Finding the biaxial strain in the (0001) plane that gives Si5Ge4Sn (R3m) a target volume per atom

This search looks for the biaxial strain in the (0001) plane that brings the volume per atom of Si5Ge4Sn (R3m) to 23.90 Å³, to within 0.05 Å³, using GFN1-xTB calculations in tblite 0.8.0. The set of permitted settings is limited to -1.6, -0.8, 0, +0.8 and +1.6 %.

The initial run is made at 0 % and gives 23.73 Å³. The result is too low, and because stretching a crystal usually gives it more volume, the search moves to +0.8 %. This run gives 24.00 Å³. Between 0 % and +0.8 % the result passes the target of 23.90 Å³, but both values stay outside the tolerance and no further setting is available. The best result is 24.00 Å³, at +0.8 %. A straight line through the two results reaches the target at about +0.50 %.